The lattice parameter a of crystals of space group P3m1 that contain phosphorus: a search for a target value

We search among 12 crystals of space group P3m1 that contain phosphorus for one whose lattice parameter a equals 4.21 Å to within 0.03 Å. Each candidate is calculated in turn, using PBE in Quantum ESPRESSO.

The following table gives the known mean atomic mass of each candidate.

```
candidate   mean atomic mass (u)
In2SbP                     95.59
Na4PNF2                    21.87
Ga3InAsP3                  61.48
AlGa2As2P                  57.87
GaInP2                     61.62
AlIn2P3                    58.26
Al3In5P4N4                 52.19
AlBP2                      24.93
Al2GaSbP2                  51.23
Ga3AsPN                    54.85
InBP2                      46.89
GaBP2                      35.62
```

Earlier results for crystals of space group P3m1 that contain phosphorus show that those with a higher mean atomic mass mostly have a larger lattice parameter a as well. This trend guides the choice of which candidate to try next. The first candidate is Al3In5P4N4, and its lattice parameter a comes out as 3.75 Å. Because the last value is too low, the next candidate should have a higher mean atomic mass. In2SbP, at 95.59 u, is chosen and yields 4.44 Å. Being above the target, the result points toward a lower mean atomic mass, so we calculate Ga3InAsP3 (61.48 u) and find 4.00 Å. Since the value lies below the target, we turn to a crystal with a higher mean atomic mass, namely GaInP2 with 61.62 u, and obtain 4.04 Å. The results gathered so far, read alongside the rule that steered the search, point to a mean atomic mass somewhere between 61.62 u and 95.59 u for the crystal we are looking for. None of the remaining candidates lies in that range, so the search stops here. Of all the crystals computed, GaInP2 came nearest, at 4.04 Å.